The question here is which of 13 crystals that contain tantalum has a longitudinal speed of sound of 6.494 km/s, within 0.090 km/s, where the longitudinal speed of sound is calculated with SevenNet-l3i5+D3(BJ) in SevenNet one candidate at a time.

For each candidate, the volume per atom is known from earlier work, and the table below summarises it.

```
candidate       structure  volume per atom (Å³)
Sc2TaNbO8              Cm                 13.91
TaNbP2O10            P4mm                 12.21
LaMg2TaO6            C2/m                 13.42
Sr3TaAl3Si2O14       P321                 12.87
TaNbN2               Imm2                 10.72
LaScTa2O8              P2                 12.87
Ba3Ta2O8             R-3m                 17.75
LaTaSn2O6            C2/m                 15.57
Ba2TaGaO6           Fm-3m                 13.30
TaNbBi2O8            P2/c                 15.80
Sc2TaNbGe4O16          C2                 10.18
Ta6NbSbN8O8            P1                 13.66
ScTaNbAlO8             Cm                 12.97
```

For crystals that contain tantalum, earlier results suggest that the volume per atom and the longitudinal speed of sound mostly move in opposite directions, so those with a larger volume per atom tend to have a lower longitudinal speed of sound. This guides the choice.

A first calculation for LaMg2TaO6 gives a longitudinal speed of sound of 5.572 km/s. Because the result is too low, we choose TaNbN2 next, whose volume per atom of 10.72 Å³ is smaller. Its value is 6.589 km/s. The target lies below this value. The next crystal should have a larger volume per atom, and TaNbP2O10, at 12.21 Å³, is chosen. Its result is 6.462 km/s. With this result the search is complete, as this crystal is the one we set out to find.